### Strain along [110] under uniaxial stress required for a given minimum direct gap of Ba2SnO4 (I4/mmm)

This section determines, by GLLB-SC calculations in GPAW, the strain along [110] under uniaxial stress that brings the minimum direct gap of Ba2SnO4 (I4/mmm) to 5.587 eV within 0.005 eV. The atomic positions and cell shapes come from an earlier relaxation with r2SCAN. Calculations are available only at the following settings: -1, 0, +1 and +2 %.

At 0 % the calculation yields 5.571 eV.

Result below target, direction unknown. Second run at −1 %: 5.584 eV. With this result the target of 5.587 eV is reached within the tolerance, and the search stops.